## Finding the pressure that gives SiO2 (rutile) the wanted mean nearest-neighbour distance

Using PBEsol in GPAW, we look for the pressure at which the mean nearest-neighbour distance of SiO2 (rutile) equals 1.7669 Å to within 0.0006 Å. Keep in mind that calculations are available only at 0, 2.5, 5 and 7.5 GPa, so the answer has to be one of these settings.

A first run at 0 GPa gives 1.7744 Å. So far the result is too high. Recall that pressure usually brings the atoms closer together. Following that, we try 2.5 GPa next and obtain 1.7714 Å. Not far enough yet. A run further along, at 5 GPa, yields 1.7685 Å. From the last two runs, a linear estimate gives roughly 6.4 GPa. The closest available choice is 7.5 GPa, where we find 1.7655 Å. Between 5 GPa and 7.5 GPa there is no further setting to try, and neither of them is within the tolerance of the target, which lies between their results. The best we can report is 7.5 GPa, giving 1.7655 Å. If we draw a straight line between the two results, it crosses 1.7669 Å near 6.3 GPa.